### Uniaxial strain along z and the volume per atom of ZrB2 (P6/mmm)

Problem: determine the uniaxial strain along z that gives ZrB2 (P6/mmm) a volume per atom of 9.99 Å³ ± 0.02 Å³. Method: PBE, as run in the unnamed plane-wave code. For this question, the available settings are -3, -2.5, -2, -1.5, -1, -0.5, 0, +0.5, +1, +1.5, +2, +2.5 and +3 % only.

Starting at 0 %, the calculation gives 10.28 Å³. The current value is too high, and stretching a crystal usually gives it more volume. Accordingly, -2.5 % is chosen next. It gives 10.03 Å³. A straight line through the last two runs reaches the target at about -2.90 %. The nearest available setting is -3 %, which gives 9.98 Å³. This agrees with the target of 9.99 Å³ to within the tolerance, which ends the search after three runs.